At which pressure does the lattice parameter b of TaSiSnC (Pmm2) come to 3.113 Å, within 0.006 Å? The question is addressed by calculations with PBE, carried out in Quantum ESPRESSO 7.5. Runs can be carried out at 0, 2.5, 5, 7.5 and 10 GPa, and at no other settings.

The search begins at 5 GPa, where the result is 3.039 Å.

Given that pressure usually shortens the lattice parameters, and that the present value is too low, the setting 0 GPa follows. Its result is 3.111 Å.

This lies within the tolerance, and the search ends.